## Finding the thickness of a hydrogen-capped film with (110) faces that gives SiC (zinc blende) a chosen ionisation energy

At what thickness of a hydrogen-capped film with (110) faces is the ionisation energy of SiC (zinc blende) equal to 5.770 eV, within 0.006 eV? HSE06@PBE calculations in GPAW give the answer. The crystal structures were relaxed beforehand with PBE. The available settings are 6.2, 9.3, 12.4 and 15.5 Å, and no others can be run.

First run: 15.5 Å, result 5.650 eV. Starting at the extreme setting left a value that is too low. Every remaining setting lies on one side. The next run uses 9.3 Å and gives 5.690 eV. The step helped but not enough. Going further, to 6.2 Å, gives 5.772 eV. This meets the target of 5.770 eV within the tolerance, and the search ends after three runs.